For GaIn3O6 (Pm), the task is to locate the strain along [100] under uniaxial stress that gives a minimum direct gap of 2.57 eV, with a tolerance of 0.01 eV. The runs are done with HSE06@PBE in GPAW. The atomic positions and cell shapes had already been relaxed with PBEsol before the present calculations. The calculations can only be run at the following settings: 0, +1, +2 and +3 %.

A first calculation at 0 % yields 2.65 eV.
Since the first run, made at the end of the range, gave a value that was too high, every setting that could lower it lies on the same side. We take +2 % next and find 2.57 eV.
Since this lies within the tolerance, no further runs are needed. In total the search took two runs.